We search 12 tin-doped crystals for one with a substitution energy of 4.951 eV, within 0.200 eV. Each candidate is calculated in turn with PET-OMat-S in UPET. For each candidate the change in volume per atom is already known from earlier calculations:

```
candidate   crystal structure                                                              defect  change in volume (%)
Si9Ge5                    R3m                                          Sn-doped, cell of 42 atoms                   1.1
Pt3SiGe                  Cmcm                                          Sn-doped, cell of 30 atoms                   1.4
SiC               zinc blende                                          Sn-doped, cell of 32 atoms                   3.1
Cd                        hcp  Sn-doped, +2% biaxial strain in the (0001) plane, cell of 36 atoms                   1.1
InCo3BiS2                R-3m                                          Sn-doped, cell of 28 atoms                  -1.2
Ga2InBiAs2               P3m1                                          Sn-doped, cell of 24 atoms                  -1.9
AlInAsP                  Pmm2                                          Sn-doped, cell of 32 atoms                   1.7
Zn2SiO4                 I-42d                                          Sn-doped, cell of 28 atoms                   4.4
Zr2HfN3                 P-3m1                                          Sn-doped, cell of 24 atoms                   2.8
Ga3In2AsN4                 P1                                          Sn-doped, cell of 30 atoms                   2.3
AlGa4As5                  R3m                                          Sn-doped, cell of 40 atoms                   1.5
AlInO3                    R3c                                          Sn-doped, cell of 40 atoms                   3.2
```

The choice is guided by a trend seen in earlier results for tin-doped crystals: a larger change in volume per atom mostly means a higher substitution energy.

First we calculate Sn-doped AlInAsP and obtain 1.241 eV. The result is below the target. Next is Sn-doped AlInO3, with a larger change in volume per atom of 3.2 %, which gives 4.821 eV. So this is the crystal that matches the target of 4.951 eV, and the search ends.